Here is the question. At which thickness of a film with (100) faces does the ionisation energy of Al2GaAs3 (Imm2) reach 5.64 eV, within 0.01 eV? We answer it with HSE06@PBE calculations in GPAW. Before these calculations, the crystal structures had been relaxed. The method for that was PBE. Nothing between the listed points is computed. The available settings are 4.1, 6.1, 8.1 and 10.2 Å.

The first run is at 10.2 Å. It gives 5.59 eV. At the extreme setting used first, the computed value is too low. The remaining settings lie on a single side, and 6.1 Å is taken next. It gives 5.66 eV. We have bracketed it. The target falls between 6.1 Å and 10.2 Å. The next run is at 8.1 Å, giving 5.63 eV. This meets the target 5.64 eV within the tolerance. No more runs are needed.